Determination of the biaxial strain in the (0001) plane at which InCuSe2 (P3m1) attains a target density

Calculations with PBEsol in VASP 6.6.1 were used to find the biaxial strain in the (0001) plane that brings the density of InCuSe2 (P3m1) to 5.644 g/cm³ within 0.010 g/cm³. Calculations are available only at -1, 0, +1 and +2 %.

Starting at 0 %, the calculation gives 5.795 g/cm³. It is known that stretching a crystal usually lowers its density. As the value so far is too high, the next run used +1 % and yielded 5.718 g/cm³. A linear estimate based on the last two runs gives about +2.0 %. Of the available settings, +2 % is closest. It yields 5.642 g/cm³. This meets the target within the tolerance, so the search terminates.